Suppose we need a crystal with a mean nearest-neighbour distance of 2.57 Å, within 0.03 Å, from a set of 9 crystals of space group Cm. Calculations with optB88-vdW in CP2K are done for one candidate after another. For each candidate, the mean atomic mass is known in advance, as listed here.

| candidate | mean atomic mass (u) |
|---|---|
| Bi3SbTe2Se2S2 | 123 |
| AlBSbN | 43 |
| AlBAsN | 32 |
| NbWS4 | 67 |
| Al3B5P4N4 | 20 |
| LaYC2I2 | 84 |
| Si4Ge4SnC | 53 |
| AlBPN | 21 |
| YAlGaN3 | 38 |

Earlier results help here. Among crystals of space group Cm, those whose mean atomic mass is higher mostly have a mean nearest-neighbour distance that is larger, and this guides the choice.

A first calculation for AlBAsN yields a mean nearest-neighbour distance of 1.79 Å. The result is too low. Following the rule of thumb, we pick LaYC2I2, which has a higher mean atomic mass of 84 u, and obtain 2.31 Å. That falls short, so a crystal with a higher mean atomic mass is next. For Bi3SbTe2Se2S2, with a mean atomic mass of 123 u, we find 2.91 Å. Here the search comes to an end without success. According to the guiding rule and the values computed so far, the wanted crystal should have a mean atomic mass from 84 u to 123 u, but no untried candidate lies in that range. The nearest result was that of LaYC2I2, 2.31 Å.